# Finding the biaxial strain in the (001) plane that gives Na2CaOF2 (P4/mmm) a chosen strain normal to the plane

The aim was to find the biaxial strain in the (001) plane that brings the strain normal to the plane of Na2CaOF2 (P4/mmm) to -0.362 %, within 0.040 %. I calculated it with PBE in CP2K. The answer has to come from runs at -1, -0.5, +0.5 and +1 %, as I cannot run at any other setting.

A first calculation at -1 % gives 0.376 %. The current value is too high. From physics, a crystal that is stretched in a plane usually gets thinner across it. The next setting is therefore -0.5 %, and there the value is 0.186 %. A straight line through the last two runs reaches the target at about +0.94 %. The nearest setting available is +1 %, which gives -0.361 %. The result meets the target of -0.362 % within the tolerance, so the search ends after three runs.